Tuning the band gap of Na3I2Cl (P-3m1) through the biaxial strain in the (0001) plane

We want the biaxial strain in the (0001) plane at which Na3I2Cl (P-3m1) has a band gap of 3.230 eV, give or take 0.007 eV. To find it we run PBE calculations with VASP. What we have to work with is a fixed set of settings, namely -1.5, 0, +1.5 and +3 %.

Beginning at 0 %, the result is 3.291 eV.

We're too high, and we need a second point to see the trend, so we run at +3 %. The result is 3.374 eV.

Following a straight line through the last two results lands us near -2.2 %. Running at the closest setting, -1.5 %, we get 3.234 eV.

That is within the tolerance of the target, so the search stops here.